### Searching crystals that contain zinc for a target formation energy

This search asks which of 9 crystals that contain zinc reaches a formation energy of -0.94 eV/atom, within 0.06 eV/atom. The formation energy is computed for a single candidate at each step, with MACE-MPA-0 in MACE.

From earlier calculations we already know the volume per atom of each candidate:

| candidate | structure | volume per atom (Å³) |
|---|---|---|
| ZnAu2SnSe4 | I-42m | 26.971 |
| ZnBeO2 | P3m1 | 9.620 |
| Zn2PBr | R-3m | 19.794 |
| Mg2ZnCdTe4 | Cm | 34.021 |
| Mg2Zn | P-6m2 | 20.184 |
| Zn3CdSn2O8 | Pm | 12.566 |
| ZnCoTe2 | P3m1 | 26.751 |
| SrCa3Zn2N4 | Amm2 | 17.109 |
| ZrZn4As2P2 | P4/mmm | 20.245 |

Earlier results give us a hint for crystals that contain zinc. Those whose volume per atom is larger mostly have a formation energy that is higher, so we pick candidates with that in mind.

Our first calculation is for ZnBeO2, and it gives a formation energy of -2.06 eV/atom. That is too low, so the next candidate should have a larger volume per atom: ZrZn4As2P2, with 20.245 Å³. It gives -0.28 eV/atom. A linear estimate from the last two results points to a volume per atom near 16.305 Å³. Among those left, SrCa3Zn2N4 is closest with 17.109 Å³, and its result is -0.70 eV/atom. Drawing a straight line through the two latest results suggests a volume per atom of about 15.317 Å³. The closest remaining candidate is Zn3CdSn2O8 (12.566 Å³), which gives -1.57 eV/atom. After four runs, the search ends without a match. Judging by the results so far and the rule that guided the search, the crystal we want should have a volume per atom between 12.566 Å³ and 17.109 Å³, but none of the untried candidates falls in that range. The closest result came from SrCa3Zn2N4, at -0.70 eV/atom.